We wanted to find the biaxial strain in the (10-10) plane at which TiO2 (P6_222) had a strain normal to the plane of −1.913 %, give or take 0.300 %. For that we ran PET-OMat-S in UPET. Only the settings -2, -1, +1 and +2 % are admissible for the calculations.

We started at +2 % and got −2.611 %.

Since a crystal that is stretched in a plane usually gets thinner across it, and our value was too low, we went to +1 % next. It came out at −1.290 %. We had bracketed −1.913 % between the neighbouring settings +1 % and +2 %, but both results missed it by more than the tolerance. +1 % was the closer, with −1.290 %. If we drew a straight line between the two, it met the target at around +1.5 %.